Setting the pressure to hit a target volume per atom for MnS (NiAs type)

The question was which pressure brings the volume per atom of MnS (NiAs type) to 12.643 Å³, give or take 0.100 Å³. I answered it with PBE runs in the unnamed code. The calculations can only be done at 0, 5, 10, 15 and 20 GPa, so those are the values to pick from.

The first run, at 0 GPa, gave 16.128 Å³.

The value so far is too high. We know that pressure lowers the volume per atom. So I tried 10 GPa next. It gives 12.875 Å³.

Still short of the target, though the direction was right. I tried 20 GPa next. The result was 11.843 Å³.

The target lies between the results at 10 GPa and 20 GPa. So I tried 15 GPa, which lies between them. It gave 12.231 Å³.

No setting hits the target. 10 GPa and 15 GPa sit next to each other, and 12.643 Å³ falls between their results. Neither is close enough. The best is 10 GPa at 12.875 Å³. Linear interpolation puts the target at about 11.8 GPa.